## The density of TaGe2 (P6_222) as a function of share of Ta replaced by Nb

For TaGe2 (P6_222), the share of Ta replaced by Nb is sought at which the density equals 10.7 g/cm³ to within 0.2 g/cm³. The calculations employ r2SCAN and were run in VASP. Calculations can be carried out only at the following settings: 0, 33.3, 66.7 and 100 %.

The initial run was made at 100 % and produced 8.2 g/cm³. The starting setting was the most extreme one available. Its value fell short of the target. Settings on the far side do not exist, so the search moved the other way. With 66.7 %, the value is 9.2 g/cm³. As the last step did not go far enough, though in the right direction, the next setting was 33.3 %. It produced 10.2 g/cm³. The last step went in the right direction but not far enough, so the next run was made further on, at 0 %. It gave 11.3 g/cm³. No setting meets the tolerance. The neighbouring settings 0 % and 33.3 % give results on either side of the target of 10.7 g/cm³, but neither lies close enough to it. The closer of the two is 33.3 %, at 10.2 g/cm³. Linear interpolation between the two results places the target at approximately 18 %.

For reference, all runs reported so far are summarised in the table below, in order of execution.

```
share replaced (%)  density (g/cm³)
100                             8.2
66.7                            9.2
33.3                           10.2
0                              11.3
```